At what share of O replaced by S does the mean nearest-neighbour distance of Na2O (antifluorite) reach 2.5259 Å, within 0.0200 Å? Calculations with PBE in CP2K 2026.2 answer this question. The available runs are limited to 0, 25, 75 and 100 %.

A first calculation at 100 % gives 2.8492 Å. With the first run at the edge of the range and its value too high, one side of the range is closed. The next run is at 75 %. Its value is 2.6309 Å.

The target is still ahead. The next setting, 25 %, gives 2.5197 Å. The result falls within the tolerance around the target. The search is complete after three runs.